Target: a surface energy of 0.623 J/m², within 0.030 J/m², from a pool of 8 films with (11-20) faces. Each run covers one candidate, using PBEsol in VASP 6.6.1. For each candidate, the mean nearest-neighbour distance from earlier calculations is as follows.

```
candidate         crystal structure    film  mean nearest-neighbour distance (Å)
BaPtSb(11-20)                 P-6m2  11.3 Å                               2.8601
MgZn2CdS4(11-20)                R3m   5.9 Å                               2.3142
Cd5TeS4(11-20)                  R3m   6.3 Å                               2.5065
HfMoN2(11-20)                 P-6m2   8.9 Å                               2.0954
Ti2S2O(11-20)                 P-6m2   5.0 Å                               2.1364
B3SbAs2(11-20)                 P3m1   3.5 Å                               2.0123
MgZn3O4(11-20)                 P3m1   6.5 Å                               1.9053
Zn2TeSe(11-20)                  R3m   8.3 Å                               2.4506
```

Among films with (11-20) faces, a larger mean nearest-neighbour distance has mostly gone with a lower surface energy in earlier results, and the search uses this as a guide. We start with B3SbAs2(11-20), which gives 1.079 J/m². With the result too high, we turn to MgZn2CdS4(11-20), which has a larger mean nearest-neighbour distance (2.3142 Å). Result: 0.495 J/m². A straight line through the last two results puts the target at a mean nearest-neighbour distance of about 2.2480 Å. Of the candidates left, Ti2S2O(11-20) comes nearest with 2.1364 Å, and it gives 0.979 J/m². A mean nearest-neighbour distance between 2.1364 Å and 2.3142 Å is what the results so far and the search rule ask for. None of the untried candidates has one, so the search closes without a hit. The nearest value was 0.495 J/m², for MgZn2CdS4(11-20).